Screening films with (11-20) faces for a chosen ionisation energy

Which of 11 films with (11-20) faces has an ionisation energy of 4.5 eV, within 0.1 eV? We calculate the ionisation energy one candidate at a time with PBE in GPAW 26.7.0.

The table lists the band gap of each candidate from earlier calculations.

```json
[
  {"candidate": "LiHF2(11-20)", "crystal structure": "R-3m", "film": "6.1 Å", "band gap (eV)": 7.566},
  {"candidate": "Ga2InBiAs2(11-20)", "crystal structure": "P3m1", "film": "8.6 Å", "band gap (eV)": 0.553},
  {"candidate": "In2SbP(11-20)", "crystal structure": "–", "film": "9 Å, Sb at the surface", "band gap (eV)": 0.858},
  {"candidate": "Al2GaP3(11-20)", "crystal structure": "P3m1", "film": "7.7 Å", "band gap (eV)": 1.404},
  {"candidate": "SiGe3(11-20)", "crystal structure": "P3m1", "film": "4.0 Å, H-capped", "band gap (eV)": 2.599},
  {"candidate": "In2CS(11-20)", "crystal structure": "R3m", "film": "5.8 Å", "band gap (eV)": 0.393},
  {"candidate": "ZrSiC2(11-20)", "crystal structure": "R3m", "film": "9.9 Å", "band gap (eV)": 0.742},
  {"candidate": "CsMgCl3(11-20)", "crystal structure": "P6_3/mmc", "film": "7.4 Å", "band gap (eV)": 4.752},
  {"candidate": "Na2BrCl(11-20)", "crystal structure": "R-3m", "film": "10.4 Å", "band gap (eV)": 3.827},
  {"candidate": "NaInF4(11-20)", "crystal structure": "R-3m", "film": "7.8 Å", "band gap (eV)": 4.123},
  {"candidate": "BiSb(11-20)", "crystal structure": "R3m", "film": "6.7 Å", "band gap (eV)": 0.270}
]
```

Earlier results for films with (11-20) faces show that a larger band gap mostly goes with a higher ionisation energy. This guides the choice. The first candidate is NaInF4(11-20). Its ionisation energy comes out as 8.1 eV. This is too high, so we pick a crystal with a smaller band gap: BiSb(11-20), at 0.270 eV. It gives 4.6 eV. The result meets the target of 4.5 eV, so this is our crystal.